Finding the pressure that gives Sc3InO6 (Pm) a chosen lattice parameter a

Calculations with r2SCAN in VASP 6.6.1 are used to find out at which pressure the lattice parameter a of Sc3InO6 (Pm) equals 5.93 Å, within 0.01 Å. Only the following settings are available for runs: 0, 2, 4 and 8 GPa.

Starting at 0 GPa, we find 5.97 Å.

Because pressure usually shortens the lattice parameters, a result that is too high points toward 2 GPa. Running at 2 GPa, we obtain 5.95 Å.

The linear estimate from the last two runs is about 4.0 GPa. The nearest setting we can use is 4 GPa, and it yields 5.93 Å.

Since this is within the tolerance, the search is finished after three runs.